The aim of this part of the work was to locate the biaxial strain in the (0001) plane for which the volume per atom of Cd4TeS3 (P3m1) equals 25.979 Å³ within a tolerance of 0.070 Å³. The calculations were carried out with Stillinger-Weber in LAMMPS. Since runs are possible only at -3.6, -2.4, -1.2 and 0 %, the answer is restricted to these values.

An initial calculation at -3.6 % yields 25.547 Å³.

It is known that stretching a crystal usually gives it more volume. As the current result was too low, this pointed to -2.4 % as the next setting, and the run there gave 25.978 Å³.

The result is thus within the tolerance, and the search concluded after two runs in total.